**Searching crystals that contain nitrogen for a target band gap**

Below, 10 crystals that contain nitrogen are examined one at a time until one has a band gap within 0.1 eV of 0.9 eV. Each band gap is calculated with PBE+D3 in CP2K 2026.2. We already have the mean nearest-neighbour distance of every candidate from earlier calculations. These values are:

```
candidate     structure  mean nearest-neighbour distance (Å)
AlIn3As3N          P3m1                                 2.38
AlGa6As4N3          R3m                                 2.18
Al2InP2N          I-4m2                                 2.21
In6As4PN           Pmm2                                 2.48
AlIn2AsN2          P3m1                                 2.11
GaN         zinc blende                                 1.97
Al3InN4           Pm-3m                                 2.14
GaN            wurtzite                                 1.97
Ga4InN5           I-4m2                                 1.99
In3As2N            Imm2                                 2.36
```

Among crystals that contain nitrogen, a larger mean nearest-neighbour distance has mostly gone with a smaller band gap in earlier results. We use this to pick the next candidate.

1. First we calculate Al2InP2N, which gives 0.3 eV.
2. Too low. Moving to a smaller mean nearest-neighbour distance, the search takes AlIn2AsN2, at 2.11 Å, which returns 0.0 eV.
3. The result for AlIn2AsN2 moved away from the target, against the rule of thumb, so the mean nearest-neighbour distance is not all that counts. The search continues. Since the value falls short of the target, GaN (wurtzite) was taken next because of its smaller mean nearest-neighbour distance of 1.97 Å. The result is 1.7 eV.
4. A linear estimate from the last two results points to a mean nearest-neighbour distance of about 2.04 Å. The closest candidate left is Ga4InN5, at 1.99 Å. It gives 0.9 eV.

This is the crystal we were looking for, and the search ends here.